The question is simple to state: what strain along [100] under uniaxial stress gives WMo3Te6S2 (Imm2) a volume per atom of 23.494 Å³, to within 0.020 Å³? Calculations with rev-vdW-DF2 in VASP provide the answer. The settings at which I am able to carry out runs are -2.25, -1.5, -0.75 and 0 %.

At 0 % the calculation gives 23.598 Å³. My result is too high at this point. Since stretching a crystal usually gives it more volume, the next setting should be -1.5 %. It gives 23.390 Å³. Fitting a straight line through the two latest runs, I estimate -0.75 %. At -0.75 %, the closest setting available, the value is 23.496 Å³. The result is close enough to the target, so I end the search after three runs.